We want to know the pressure at which Mg2IBr3 (P3m1) has a band gap of 3.22 eV, to within 0.01 eV. The runs below were done with vdW-DF-cx in SIESTA. Calculations are available only at the following settings: 0, 1, 2 and 3 GPa.

The search begins with a run at 0 GPa. The result is 3.20 eV.

The first run was made at an extreme setting, and the result was below the target. Only one side of the range is left to try. With 1 GPa the value is 3.22 eV. With this result the target of 3.22 eV is met, and the search ends.